The strain normal to the plane of HfWSiC (R3m) is to be brought to 1.269 %, within 0.100 %, by adjusting the biaxial strain in the (0001) plane. Each run is a PET-MAD-S 1.6 calculation in UPET 0.3.1. The settings open to calculation are restricted to -1.6, -0.8, +0.8 and +1.6 %.

The first calculation, at -0.8 %, yields 0.628 %. The value so far is too low. Since a crystal that is stretched in a plane usually gets thinner across it, the next setting is -1.6 %, which gives 1.320 %. That result lies within the tolerance, and the search is complete. The runs, interpolated, put exactly 1.269 % at a setting of about -1.541 %.